Identifying a crystal with the required ionisation energy from among films with (100) faces

The task is to find which of 15 films with (100) faces has an ionisation energy of 7.9 eV, to within 0.2 eV. The ionisation energy is calculated for one candidate at a time with PBEsol in GPAW 26.7.0. The table below lists the mean nearest-neighbour distance of every candidate, as obtained in earlier calculations.

<table>
<tr><th>candidate</th><th>crystal structure</th><th>film</th><th>mean nearest-neighbour distance (Å)</th></tr>
<tr><td>HfTiO4(100)</td><td>Pmn2_1</td><td>5.8 Å</td><td>1.8382</td></tr>
<tr><td>NaZnAs(100)</td><td>P4/nmm</td><td>6.2 Å</td><td>2.6386</td></tr>
<tr><td>Rb2CdCl4(100)</td><td>I4/mmm</td><td>7.8 Å</td><td>2.7452</td></tr>
<tr><td>Al2O3(100)</td><td>C2/m</td><td>22.9 Å</td><td>1.7980</td></tr>
<tr><td>GaIn2SbAs2(100)</td><td>Imm2</td><td>4.3 Å</td><td>2.5223</td></tr>
<tr><td>Cd2TeSe(100)</td><td>Pmn2_1</td><td>6.7 Å</td><td>2.6342</td></tr>
<tr><td>ZnCl2(100)</td><td>Pna2_1</td><td>9.6 Å</td><td>2.1974</td></tr>
<tr><td>SiO2(100)</td><td>P4_12_12</td><td>7.5 Å</td><td>1.6330</td></tr>
<tr><td>NaGeNO(100)</td><td>Pca2_1</td><td>11.2 Å</td><td>1.8944</td></tr>
<tr><td>ZrTiO4(100)</td><td>Pmma</td><td>5.8 Å</td><td>1.9139</td></tr>
<tr><td>Si3GeC2(100)</td><td>Imm2</td><td>6.4 Å</td><td>1.9266</td></tr>
<tr><td>AlIn2P3(100)</td><td>I-4m2</td><td>4.1 Å</td><td>2.3995</td></tr>
<tr><td>AlGa2Sb3(100)</td><td>Imm2</td><td>8.7 Å</td><td>2.6429</td></tr>
<tr><td>CsCuO(100)</td><td>Cmcm</td><td>8.9 Å</td><td>2.2194</td></tr>
<tr><td>SnPb2Se3(100)</td><td>I4/mmm</td><td>4.3 Å</td><td>2.8101</td></tr>
</table>

Among films with (100) faces, a larger mean nearest-neighbour distance has generally gone with a lower ionisation energy in earlier results, and the search is steered accordingly.

1. We began with Rb2CdCl4(100), which gives 6.0 eV.
2. The value falls short of the target. We therefore moved to CsCuO(100), whose mean nearest-neighbour distance is smaller at 2.2194 Å, and obtained 2.4 eV.
3. The result for CsCuO(100) does not follow the trend with mean nearest-neighbour distance, so the mean nearest-neighbour distance is clearly not all that counts. Next comes SiO2(100), chosen for its smaller mean nearest-neighbour distance of 1.6330 Å because the last result was too low, and it yields 8.0 eV.

The result lies within tolerance of the target of 7.9 eV, so the search closes with this crystal.